Which of the 11 crystals that contain carbon reaches a density of 4.206 g/cm³, within 0.300 g/cm³? The candidates are calculated in turn with PBEsol, using SIESTA 5.4.2.

The mean atomic mass is already known for each candidate and is listed below.

```json
[
  {"candidate": "Si4Ge3C", "structure": "P-43m", "mean atomic mass (u)": 43},
  {"candidate": "In2CO", "structure": "P-6m2", "mean atomic mass (u)": 64},
  {"candidate": "Nb4C3N", "structure": "Pm-3m", "mean atomic mass (u)": 53},
  {"candidate": "Si5Sn2C3", "structure": "Cm", "mean atomic mass (u)": 41},
  {"candidate": "RuW2MoC4", "structure": "Pmm2", "mean atomic mass (u)": 77},
  {"candidate": "Li6CO", "structure": "P-6m2", "mean atomic mass (u)": 9},
  {"candidate": "Ti3CN2", "structure": "Immm", "mean atomic mass (u)": 31},
  {"candidate": "ZrHf5C2N4", "structure": "C2/m", "mean atomic mass (u)": 89},
  {"candidate": "TiNbAlC", "structure": "P-3m1", "mean atomic mass (u)": 45},
  {"candidate": "Ge5C3", "structure": "P3m1", "mean atomic mass (u)": 50},
  {"candidate": "TiTaC", "structure": "P3m1", "mean atomic mass (u)": 80}
]
```

In earlier results for crystals that contain carbon, the mean atomic mass and the density mostly rise together: a higher mean atomic mass goes with a higher density. This is used to select the next candidate. For TiNbAlC, taken first, the result is 5.300 g/cm³. The value is above the target, which points to a lower mean atomic mass. Accordingly, Si5Sn2C3 (mean atomic mass 41 u) is calculated and gives 4.321 g/cm³. Since this is within the tolerance, this crystal is the one that was looked for.